Problem: at which pressure does the volume per atom of GaSe (R3m) reach 22.2 Å³, within 0.1 Å³? I answer this with HSE06+D3 calculations in VASP. Only the following settings can be computed: 0, 1.5, 3 and 4.5 GPa.

Starting at 0 GPa, I get 24.9 Å³. With the value too high, I use the fact that pressure lowers the volume per atom and pick 1.5 GPa next. This gives 23.7 Å³. From the last two points, a straight line gives roughly 3.4 GPa. The closest setting I can use is 3 GPa, and it gives 22.8 Å³. A linear estimate from the last two runs puts the target at about 4.0 GPa. I use the nearest setting, 4.5 GPa, and obtain 22.2 Å³. This is within the tolerance, so the search ends here after four runs.

The table below lists every run I made, in the order I made them.

| pressure (GPa) | volume per atom (Å³) |
|---|---|
| 0 | 24.9 |
| 1.5 | 23.7 |
| 3 | 22.8 |
| 4.5 | 22.2 |